**Selection of a crystal by surface energy from films that contain indium**

The aim is to find, among 12 films that contain indium, one with a surface energy of 1.303 J/m², within 0.040 J/m². Candidates are calculated one after the other with SevenNet-0 in SevenNet. From earlier calculations, the mean nearest-neighbour distance is known for each candidate. The values are:

```
candidate,crystal structure,film,mean nearest-neighbour distance (Å)
AlInSbAs(11-20),R3m,8.6 Å,2.580
ZrTiInN(11-20),P-6m2,8.0 Å,2.315
Al2Ga2InSb5(11-20),R3m,4.5 Å,2.661
AlIn2SbAs2(010),Imm2,6.5 Å,2.606
NaInF4(11-20),R-3m,3.9 Å,2.109
ScZnInO4(11-20),R3m,6.8 Å,1.999
In2Ni3Bi2(001),C2/m,10.2 Å,2.579
Ti2InN3(10-10),P-3m1,5.3 Å,1.896
YSc2In2N5(010),Immm,4.7 Å,2.237
InTe(001),rock salt,9.4 Å,3.027
Al2InBSb4(11-20),R3m,6.3 Å,2.480
GaInN2(10-10),R-3m,5.5 Å,1.964
```

The search is guided by earlier results for films that contain indium, in which a larger mean nearest-neighbour distance mostly came with a lower surface energy.

The calculation for In2Ni3Bi2(001) comes first and yields 0.560 J/m². Too low. A crystal with a smaller mean nearest-neighbour distance is chosen, ScZnInO4(11-20) (1.999 Å), and gives 0.952 J/m². The value is too low. The candidate Ti2InN3(10-10) has a smaller mean nearest-neighbour distance, 1.896 Å, and its result is 1.293 J/m². This crystal is the one sought, and the search stops after three runs.